Search among crystals that contain indium for a given maximum zone-centre phonon frequency without LO shift

This search covers 11 crystals that contain indium. The target maximum zone-centre phonon frequency without LO shift is 627 cm⁻¹, within 20 cm⁻¹. Candidates are calculated one after the other with MACE-MPA-0 in MACE.

The bulk modulus of every candidate is known from earlier calculations:

| candidate | structure | bulk modulus (GPa) |
|---|---|---|
| In6As5P | Pm | 55 |
| Sc2Ga3In3O12 | R3 | 160 |
| InCuIr4O8 | F-43m | 133 |
| GaInBi2Se6 | P-6m2 | 48 |
| AlGaIn2S6 | P-6m2 | 82 |
| InAu6Sn | P-6m2 | 95 |
| Li4In2CoCu | R3m | 47 |
| GaInBi2 | P3m1 | 34 |
| ZnInCdPt | P4mm | 86 |
| YInCu2O4 | C2/m | 113 |
| In4Au | I4_1/a | 40 |

Guide for the search: in earlier results for crystals that contain indium, the maximum zone-centre phonon frequency without LO shift is mostly higher where the bulk modulus is higher.

1. First candidate: InAu6Sn. Its maximum zone-centre phonon frequency without LO shift comes out at 132 cm⁻¹.
2. This is too low. The next choice is Sc2Ga3In3O12, whose bulk modulus is higher, at 160 GPa. It gives 621 cm⁻¹.

The result is within the tolerance. This crystal is the answer. The search took two runs.